The aim is to find the pressure at which TeSO6 (R-3) has a density of 5.909 g/cm³, within 0.010 g/cm³. The density is calculated with LDA in GPAW. The settings at which a run can be performed are 0, 1.5, 3 and 4.5 GPa, and no intermediate values are available.

A first calculation at 0 GPa gives 5.775 g/cm³. With the result too low, the search turns to the side indicated by physics: pressure raises the density. Accordingly, 3 GPa is run next and returns 5.888 g/cm³. The previous step went the right way but fell short. At 4.5 GPa, further along, the result is 5.941 g/cm³. Final state of the search: no setting within the tolerance. The results for the neighbouring settings 3 GPa and 4.5 GPa enclose 5.909 g/cm³. Of the two, 3 GPa comes closest, at 5.888 g/cm³. The straight-line estimate for reaching the target is about 3.6 GPa.

Below, the complete sequence of runs is given as a table, from first to last.

```
pressure (GPa)  density (g/cm³)
0                         5.775
3                         5.888
4.5                       5.941
```